# Selecting from crystals of two elements by minimum direct gap

This search goes through 9 crystals of two elements to find one with a minimum direct gap of 4.0 eV within 0.2 eV. The calculations use HSE06 in VASP 6.6.1, one crystal at a time. These calculations start from structures that had previously been relaxed with PBE.

Each candidate's mean atomic mass, which is known beforehand, is given below.

```
candidate    structure  mean atomic mass (u)
OsSi             P2_13                 109.2
InBr         CsCl type                  97.4
Ta2O5             Cmmm                  63.1
GaN        zinc blende                  41.9
GeF2              Pnma                  36.9
PbF2              Pnma                  81.7
LiCl          wurtzite                  21.2
GeO2              Pa-3                  34.9
TiO2              Pbcn                  26.6
```

Among crystals of two elements, a higher mean atomic mass has mostly gone together with a smaller minimum direct gap in earlier results. The search uses this as a guide. For LiCl, the first crystal calculated, the result is 7.3 eV. That is above the target, so we choose Ta2O5, whose mean atomic mass of 63.1 u is higher. It gives 4.1 eV. This crystal therefore meets the requirement, which completes the search.